## WSiGe (I4mm): share of Ge replaced by Pd required for a given density of states near the Fermi level

Task: find the share of Ge replaced by Pd that brings the density of states near the Fermi level of WSiGe (I4mm) to 0.781 states/eV per atom (tolerance 0.030 states/eV per atom). Method: TPSS, program: VASP. Before these calculations, the structures were relaxed with PBE. Only the following settings are available for calculation: 0, 33.3, 66.7 and 100 %.

Starting at 33.3 % gives 0.538 states/eV per atom. Too low. To find the direction, a second run follows at 66.7 %, with the result 0.696 states/eV per atom. Fitting a straight line to the last two runs gives roughly 85 %. The closest setting is 100 %, where the value is 0.828 states/eV per atom. Between 66.7 % and 100 % there is no further setting, and the target 0.781 states/eV per atom falls between their results. Neither is within the tolerance. The best available setting is 100 %, which gives 0.828 states/eV per atom. Interpolating linearly gives an estimate of about 88 %.

The following table gives all runs in chronological order.

| share replaced (%) | DOS within 0.4 eV of the Fermi level (states/eV per atom) |
|---|---|
| 33.3 | 0.538 |
| 66.7 | 0.696 |
| 100 | 0.828 |